We want to find the pressure at which LaLuAl2O6 (P-3m1) has a minimum direct gap of 6.340 eV, give or take 0.030 eV. The runs use PBE0@PBE in GPAW 26.7.0. The crystal structures had been relaxed with r2SCAN before these calculations. We can run the calculation at 0, 3, 6, 9 and 12 GPa, and at no other setting.

The first run, at 0 GPa, gives 6.224 eV. Since the first run, at the very edge of the range, fell short of the target, the search could only move one way. The run at 6 GPa followed and returned 6.477 eV. A linear estimate from the last two runs puts the target near 2.8 GPa. We run at 3 GPa, the closest setting available, and get 6.350 eV. Since this is within the tolerance, we stop here.